Candidates from a set of 12 single layers are calculated one at a time with LDA in VASP, until one shows a maximum atomic spin moment of 0.708 μB within 0.090 μB.

The following table gives the density of states near the Fermi level of each candidate as obtained in earlier calculations.

```
candidate,DOS within 0.2 eV of the Fermi level (states/eV per atom)
TaVPdS6,0.69
V2SeS3,0.95
FeCl2,0.70
Mn2TeSe,0.71
MnPSe3,0.70
TaVSnS6,0.51
MnS2,0.57
VPtSn2S8,0.30
TaVPtS6,0.58
VSe2,0.75
NbVSe4,0.95
ZrVP2Cl2,0.74
```

For single layers, earlier results link a higher density of states near the Fermi level to a smaller maximum atomic spin moment in most cases, which directs the search.

The search begins with V2SeS3, which yields 0.136 μB.

Being below the target, this points to a crystal with a lower density of states near the Fermi level, and ZrVP2Cl2, at 0.74 states/eV per atom, yields 0.679 μB.

The result identifies this crystal as the one sought.